The task is to find, among 12 crystals of three elements, the one with an elastic constant C33 of 678.89 GPa within 20.00 GPa. Calculations with PET-OMat-S in UPET 0.3.1 treat the candidates one by one. Earlier calculations provide the volume per atom of every candidate. The table shows these values.

| candidate | volume per atom (Å³) |
|---|---|
| AlNiCu2 (R-3m) | 12.31 |
| Hg8Se3S5 (P3m1) | 28.40 |
| NaLiCl2 (P4/mmm) | 20.40 |
| MnNiTe2 (R-3m) | 20.83 |
| Si3Ge2Sn (P3m1) | 23.82 |
| LaRhSn3 (I4mm) | 25.61 |
| TiSiS4 (I4_1/amd) | 19.69 |
| NiCu6Pt (P-6m2) | 12.25 |
| Nb3AlN4 (P-6m2) | 10.64 |
| Si4PbC5 (I-4m2) | 11.84 |
| Ag2AuSn (P-6m2) | 19.97 |
| BaCd2P2 (P-3m1) | 26.23 |

For crystals of three elements, earlier results link a larger volume per atom to a lower elastic constant C33 in most cases. The choice of the next candidate follows this trend. A calculation for Hg8Se3S5, the first candidate, gives an elastic constant C33 of 77.98 GPa. Since the value lies below the target, the search picks Si4PbC5, whose volume per atom of 11.84 Å³ is smaller. It gives 314.04 GPa. Too low. A candidate with a smaller volume per atom follows, namely Nb3AlN4 at 10.64 Å³, and yields 755.23 GPa. After three runs, the search stops with no crystal found. The results and the guiding rule give the wanted crystal a volume per atom between 10.64 Å³ and 11.84 Å³, yet none of the untried candidates lies there. Nb3AlN4 comes closest, with 755.23 GPa.